Here we look for a crystal among 13 crystals that contain silicon with a minimum direct gap of 1.82 eV, within 0.20 eV, calculating the minimum direct gap with PBE in GPAW 26.7.0 candidate by candidate. Before these calculations, all structures had been relaxed with PBEsol. To guide the choice, the mean atomic mass is known for all candidates:

```
candidate  structure  mean atomic mass (u)
Si3CO8          P3m1                 18.69
TiSi3O8          P-4                 21.68
Si3N4         P6_3/m                 20.04
Ru2SiGe         P2_1                 75.71
Zr2HfSiO8       Pmm2                 43.08
TiSiO4         F-43m                 23.32
HfSiC2           R3m                 57.65
MgZnSi2N4       P2_1                 25.24
SnSiO4         F-43m                 35.13
Si3SnC4           Cm                 31.38
ZrHfSi2O8      P-4m2                 37.82
Ca2Si           Pnma                 36.08
SnSiO4        P6_3mc                 35.13
```

As a guide, earlier results show that crystals that contain silicon with a higher mean atomic mass mostly have a smaller minimum direct gap.

The first candidate is SnSiO4 (P6_3mc), and its minimum direct gap comes out as 2.99 eV. Since the result is above the target, a crystal with a higher mean atomic mass comes next. Zr2HfSiO8, at 43.08 u, gives 1.73 eV. This crystal is within the tolerance, and the search is complete.